Using LDA in VASP 6.6.1, I calculate the volume per atom of one candidate at a time until one of 11 crystals of space group Cm reaches 18.6 Å³, within 0.6 Å³. For every candidate I already know the mean atomic mass, as the following table shows.

| candidate | mean atomic mass (u) |
|---|---|
| Al4CoNi3Si4 | 38 |
| Sc2Cd3SiO8 | 42 |
| Ge2Bi2Te5 | 133 |
| AlGaB3P3N2 | 25 |
| Al3GaSbAs3 | 62 |
| TaNb5N6 | 61 |
| Ti2WMoO8 | 42 |
| HfTi2Pb3O9 | 69 |
| LiAsSe2 | 60 |
| GePbSe3 | 103 |
| InNiSn | 97 |

For crystals of space group Cm, earlier results suggest that the volume per atom is mostly larger where the mean atomic mass is higher. I let this guide the search.

1. The first candidate is GePbSe3. Its volume per atom comes out as 26.4 Å³.
2. Too high, so the next candidate should have a lower mean atomic mass. I pick HfTi2Pb3O9, with 69 u, which gives 12.6 Å³.
3. Too low, so the next candidate should have a higher mean atomic mass. I pick InNiSn, with 97 u, which gives 18.7 Å³.

With this crystal I have found the one with 18.6 Å³, after three runs in all.